### Selection of a candidate from films with (010) faces that contain oxygen on the basis of electron affinity

The aim of this search is to identify, among 14 films with (010) faces that contain oxygen, one whose electron affinity equals 4.61 eV to within 0.10 eV. Each candidate was calculated individually with Quantum ESPRESSO at the PBE level. The following table lists, for each candidate, the mean nearest-neighbour distance established in earlier calculations.

<table>
<tr><th>candidate</th><th>crystal structure</th><th>film</th><th>mean nearest-neighbour distance (Å)</th></tr>
<tr><td>Ta2O5(010)</td><td>Pmmn</td><td>19.7 Å</td><td>1.9327</td></tr>
<tr><td>Zr2TiO6(010)</td><td>–</td><td>8 Å, Ti at the surface</td><td>1.9580</td></tr>
<tr><td>TaAlO4(010)</td><td>Pbcn</td><td>11.4 Å</td><td>1.8464</td></tr>
<tr><td>SiO2(010)</td><td>Cc</td><td>13.2 Å</td><td>1.5935</td></tr>
<tr><td>LiPbIO(010)</td><td>C2/m</td><td>6.1 Å</td><td>2.1456</td></tr>
<tr><td>HfTiO4(010)</td><td>Pc</td><td>5.0 Å</td><td>1.9170</td></tr>
<tr><td>Ba2TaBiO6(010)</td><td>C2/m</td><td>9.1 Å</td><td>2.1492</td></tr>
<tr><td>MgV2O6(010)</td><td>C2/m</td><td>6.9 Å</td><td>1.7251</td></tr>
<tr><td>TiSiO4(010)</td><td>Cmmm</td><td>15.9 Å</td><td>1.8305</td></tr>
<tr><td>Cs2CuAgO2(010)</td><td>C2/m</td><td>5.9 Å</td><td>2.1953</td></tr>
<tr><td>ZnWO4(010)</td><td>P2/c</td><td>17.5 Å</td><td>1.8822</td></tr>
<tr><td>LuTaO4(010)</td><td>Pc</td><td>5.1 Å</td><td>1.9530</td></tr>
<tr><td>ZrO2(010)</td><td>–</td><td>8 Å, Zr at the surface</td><td>2.0300</td></tr>
<tr><td>Li2TaNbO6(010)</td><td>Amm2</td><td>6.6 Å</td><td>1.8778</td></tr>
</table>

Previous results for films with (010) faces that contain oxygen show a general tendency for the electron affinity to be smaller when the mean nearest-neighbour distance is larger, and candidates were chosen with this in mind.

The first candidate is Zr2TiO6(010), for which the electron affinity comes out at 2.75 eV.

As the result falls short of the target, we turned to MgV2O6(010), whose mean nearest-neighbour distance is smaller (1.7251 Å). The calculated value is 4.68 eV.

Its value matches the target of 4.61 eV within the tolerance, so this is the crystal being looked for.